For GaSe (P6_3/mmc), we look for the strain along [1-100] under uniaxial stress giving a transverse strain of 0.190 %, accepting results within 0.040 %. The calculations use LDA in GPAW. The workflow supports runs at the following settings only: -1.5, -0.75, +0.75 and +1.5 %.

The first run, at +0.75 %, gives -0.180 %. Because a crystal that is stretched in one direction usually shrinks across it and the current value is too low, the workflow selects -0.75 % as the next setting. It returns 0.183 %. With this value inside the tolerance, the workflow finishes.